Finding the pressure for a target lattice parameter c in MgAlGaSe4 (I-4)

This search concerns MgAlGaSe4 (I-4) and its lattice parameter c. The target is 10.6933 Å, with a tolerance of 0.0100 Å. The setting to vary is the pressure, and the runs use PBEsol in the unnamed code. Runs can be carried out at 0, 1, 2 and 4 GPa and at no other settings.

At 0 GPa, the first run gives 10.7175 Å. The last value was too high. It is known that pressure usually shortens the lattice parameters. We therefore try 2 GPa. With this setting the result is 10.6219 Å. Since the target lies between the results at 0 GPa and 2 GPa, the search moves to 1 GPa. This gives 10.6635 Å. The settings 0 GPa and 1 GPa are neighbours. The target of 10.6933 Å lies between their results. Neither result is within the tolerance. The closer one comes from 0 GPa, with 10.7175 Å. A straight line between the two results reaches the target at about 0.4 GPa.

The table below lists all runs described above, in the order in which they were made.

```
pressure (GPa)    c (Å)
0               10.7175
2               10.6219
1               10.6635
```